# Identification of a crystal with a prescribed volume per atom among crystals of two elements

The task is to identify which of 9 crystals of two elements has a volume per atom of 28.00 Å³ within 0.70 Å³. Candidates are calculated one after another with r2SCAN+D3(BJ), using VASP 6.6.1. The candidates are listed below together with their mean atomic masses, which are known in advance.

```
candidate    structure  mean atomic mass (u)
InAs       zinc blende                    95
PbSe              Cmcm                   143
InSe         rock salt                    97
CuO             P4/mmm                    40
Si3N4            P-43m                    20
SiO2            P6_422                    20
NbRu            P4/mmm                    97
Ta2N         CdI2 type                   125
SnTe       zinc blende                   123
```

The choice of the next candidate was guided by earlier results for crystals of two elements, according to which the volume per atom mostly rises with the mean atomic mass. The search is started with Ta2N, which gives 13.26 Å³. This result is too low, so a crystal with a higher mean atomic mass is taken next: PbSe, with a mean atomic mass of 143 u. It gives 28.43 Å³. This crystal is thus the one sought, and no further candidates were calculated. In total, two runs were made.